# Screening crystals that contain indium for a target mean nearest-neighbour distance

Among 11 crystals that contain indium, we look for a mean nearest-neighbour distance of 2.379 Å, allowing 0.020 Å. Candidates are calculated one after another with MACE-MPA-0+D3(BJ) in MACE. The table below gives the known mean atomic mass of every candidate.

```
candidate	mean atomic mass (u)
YSc2InN4 (I-4m2)	43.7
AlIn7As2P6 (Pm)	72.9
GaIn5As2P4 (Pm)	76.5
Al3InHg2Te8 (C2)	115.6
GaInSeS (P6_3mc)	73.9
Y2InN3 (C2/c)	55.8
CuInS2 (R-3m)	60.6
GaIn3Te2Se2 (P3m1)	103.4
Y3InN4 (C2/c)	54.7
InAlN2 (P3m1)	42.5
Ga4InAs2P3 (R3m)	63.6
```

We are guided by a trend from earlier results for crystals that contain indium: a higher mean atomic mass mostly comes with a larger mean nearest-neighbour distance.

1. Starting with GaIn3Te2Se2, we obtain a mean nearest-neighbour distance of 2.693 Å.
2. To bring the value down, the search moves to a lower mean atomic mass and takes AlIn7As2P6 (72.9 u), which gives 2.519 Å.
3. By a linear estimate the target lies at a mean atomic mass of about 48.4 u. YSc2InN4 (43.7 u) is the nearest candidate left and gives 2.242 Å.
4. A linear estimate from the last two points suggests a mean atomic mass near 58.1 u. Of those left, Y2InN3, at 55.8 u, comes closest and yields 2.384 Å.

The search ends here, since this crystal is the one that matches 2.379 Å.